## Control of the band gap of InSbSe3 (single layer) through the share of Se replaced by Te

The question here is at which share of Se replaced by Te the band gap of InSbSe3 (single layer) reaches 0.512 eV, within 0.030 eV. I answered it with r2SCAN calculations in VASP 6.6.1. Before these calculations, I relaxed the crystal structures with PBEsol. Only a fixed set of settings could be run, namely 0, 33.3, 66.7, 83.3 and 100 %.

My first calculation was made at 33.3 % and gave 0.754 eV.

The result lay above the target, and with only one run the direction was unclear. A run at 83.3 % gave 0.512 eV. This falls within the tolerance, and the search was complete.